We searched for the pressure that brought the density of SiGe5 (I-4m2) to 5.01 g/cm³, within 0.01 g/cm³, using PBEsol calculations performed with GPAW. The grid of settings comprised 0, 1.5, 3 and 4.5 GPa only.

At 0 GPa, the initial calculation yielded 4.83 g/cm³.

The result was too low. It is known that pressure raises the density. The search therefore moved to 1.5 GPa, and this run gave 4.92 g/cm³.

A linear estimate from the last two runs placed the target near 3.0 GPa, so the next run was made at 3 GPa, the closest available setting. It gave 5.01 g/cm³.

The value was within the tolerance, and the search was complete after three runs.